### Effective electron mass target across crystals that contain tin

Search across 10 crystals that contain tin. Target effective electron mass: 0.609 mₑ ± 0.020 mₑ. Each candidate is run with PBEsol in GPAW. Minimum direct gap of the candidates, from earlier calculations:

| candidate | structure | minimum direct gap (eV) |
|---|---|---|
| Ca2TiSnO6 | I4/m | 3.2 |
| TiGe2SnO6 | P4mm | 2.5 |
| Ge3Sn3N8 | P-6 | 0.8 |
| Ca2SnPbO6 | I4/m | 1.3 |
| Si2SnCO8 | P-4m2 | 3.2 |
| SrSn2O3 | P2_1/m | 1.8 |
| SiGe3Sn2N8 | Cm | 1.2 |
| Si3SnO8 | C2/m | 3.3 |
| BaSnC2S2N2Cl2 | Pm | 2.7 |
| Sn2Pb4Sb2O13 | Imm2 | 1.7 |

Guide for the selection: in earlier results for crystals that contain tin, minimum direct gaps and effective electron masses mostly rise together.

First candidate: Ca2TiSnO6. Effective electron mass: 0.747 mₑ.

This is too high, so a crystal with a smaller minimum direct gap comes next: BaSnC2S2N2Cl2, whose minimum direct gap is 2.7 eV. It gives 0.863 mₑ.

BaSnC2S2N2Cl2 goes the wrong way. Minimum direct gap alone does not decide the outcome. Result too high. Next candidate SrSn2O3, minimum direct gap 1.8 eV, smaller than before. Result 0.610 mₑ.

The result is close enough to 0.609 mₑ, so this crystal is the one. Search finished.